**A search for a wanted formation energy among crystals that contain arsenic**

Which of 12 crystals that contain arsenic has a formation energy of -0.390 eV/atom, within 0.020 eV/atom? Calculations in CP2K 2026.2 with PBE+D3 answer this, one candidate after another.

The mean atomic mass of all candidates is already available. It is listed below.

| candidate | structure | mean atomic mass (u) |
|---|---|---|
| Al2B2AsN3 | Pmm2 | 24.1 |
| ZnPbAsP | P3m1 | 94.6 |
| AlGa2InBi2As2 | Pm | 106.1 |
| Al3Sb2As | I-4m2 | 66.6 |
| Ga2BSbAs2 | Cm | 70.3 |
| Al5Ga2As5P2 | R3m | 50.8 |
| Al4SbAs3 | Amm2 | 56.8 |
| GaInAs2 | P3m1 | 83.6 |
| AlGa4As5 | R3m | 68.0 |
| Al5In2As5P2 | R3m | 57.2 |
| Al3AsP2 | Cm | 36.3 |
| Ga3In2As4P | R3m | 76.9 |

Earlier results for crystals that contain arsenic help here. In them, mean atomic mass and formation energy mostly increase together. The choice of candidate follows from this.

1. We start with GaInAs2. The calculation gives -0.273 eV/atom.
2. Since the result is too high, the next candidate has a lower mean atomic mass. It is AlGa4As5, whose mean atomic mass is 68.0 u. The calculation gives -0.378 eV/atom.

This crystal meets the target within the tolerance. No further candidates are needed.